## Which share of N replaced by C gives ZrHf5N6 (C2/m) the wanted density of states near the Fermi level

Here is how I found the share of N replaced by C at which ZrHf5N6 (C2/m) has a density of states near the Fermi level of 0.270 states/eV per atom, to within 0.007 states/eV per atom. All runs were done with PBE in VASP 6.6.1. I should add that I can only run the calculations at 0, 33.3, 50, 83.3 and 100 % and at nothing in between.

At 50 %, the first calculation came out at 0.243 states/eV per atom. Since the result was too low and one point alone gives no direction, I added a run at 33.3 %, which came out at 0.272 states/eV per atom. Since this lies within the tolerance, the search was complete after two runs.